The question considered here is which share of Si replaced by Ge brings the band gap of Si (C2/m) to 0.65 eV, to within 0.01 eV. It is answered by calculations in VASP with MS2. Prior to these calculations, the crystal structures were relaxed with r2SCAN. Runs were possible at 0, 37.5, 62.5 and 75 % only, and the discussion below is confined to these settings.

The first calculation, at 62.5 %, gives 0.60 eV. This value is below the target, and a single run does not reveal in which direction the setting should change. A second calculation is therefore made at 75 %, giving 0.52 eV.

The previous step took the value further from the target. Reversing direction, a run at 37.5 % yields 0.65 eV. This lies within the tolerance, and the search therefore ends after three runs.

For reference, the following table lists every run in the sequence in which it was performed.

| share replaced (%) | band gap (eV) |
|---|---|
| 62.5 | 0.60 |
| 75 | 0.52 |
| 37.5 | 0.65 |